The task: find the biaxial strain in its plane at which ZnCdCl4 (single layer) has a band gap of 3.94 eV, to within 0.01 eV. Each run is a PBE calculation in GPAW 26.7.0. Keep in mind that runs can be done at 0, +1.2, +2.4 and +3.6 % and nowhere in between.

We start at 0 % and get 4.01 eV. The first result, taken at an end of the range, was too high. That leaves settings on one side only, so we go on with +1.2 %, which yields 3.94 eV. That is close enough to 3.94 eV, so we stop.